Calculations with VASP 6.6.1 at the PBEsol level are used to find the biaxial strain in the (001) plane at which LaLuO3 (P2_1/m) has a mean nearest-neighbour distance of 2.218 Å ± 0.001 Å. No runs are provided outside the set -1, 0, +1 and +2 %.

Run 1: 0 %, result 2.220 Å. Since the result exceeds the target and one run cannot show the trend, +2 % is tried next. Result: 2.215 Å. From the last two points, a straight line predicts the target at about +0.8 %. Running at +1 %, the nearest available value, gives 2.217 Å. This is within the tolerance, and the search ends.